Calculations with PBE in GPAW 26.7.0 were used to determine at which pressure the lattice parameter c of Rb2Sn2H5Br (P4/mmm) comes to 10.1182 Å, within 0.0400 Å. Runs are available at 0, 1, 2, 3 and 4 GPa and at no other settings, which means the setting in question can only be one of these.

The first run, at 0 GPa, gives 10.8049 Å. It is known that pressure usually shortens the lattice parameters. With the current value too high, this pointed the search toward 2 GPa, and the run there gave 10.2407 Å. Continuing in the same direction, the next run at 3 GPa gives 10.1048 Å. Since the value is within the tolerance, the search ends at this run, having used three runs in total.

Taken together, the runs described above are summarized below in the order of their execution.

\begin{tabular}{lr}
\hline
pressure (GPa) & c (Å) \\
\hline
0 & 10.8049 \\
2 & 10.2407 \\
3 & 10.1048 \\
\hline
\end{tabular}